Goal: among 10 crystals of four elements, one with a band gap of 1.57 eV, within 0.10 eV. I run PBE in VASP on the candidates one after the other.

From earlier calculations I already have the formation energy of each candidate:

```
candidate           formation energy (eV/atom)
ZnCdW2O8 (P2)                            −1.89
Mn2AlAgO6 (P4/mmm)                       −1.19
Zr2TeSO2 (P2_1)                          −2.22
Ca3Hg3AsP2 (P-62m)                       −0.57
Al5GaSb4As2 (Pm)                         −0.25
TiNbAl4Ru2 (P-4m2)                       −0.45
CsLiCrO4 (F-43m)                         −2.10
MgZn2Cd2Te5 (R3m)                        −0.53
Cr2PdRuP4 (P-3m1)                        −0.40
InTlCo2Cu2 (P-6m2)                        0.34
```

Among crystals of four elements, a higher formation energy has mostly gone with a smaller band gap in earlier results, so I let that guide the choice.

Candidate 1 is Mn2AlAgO6. Result: 0.00 eV.

To bring the value up I chose Zr2TeSO2, whose formation energy of −2.22 eV/atom is lower. Its result is 1.61 eV.

Good enough: this crystal meets the target, and it took two runs.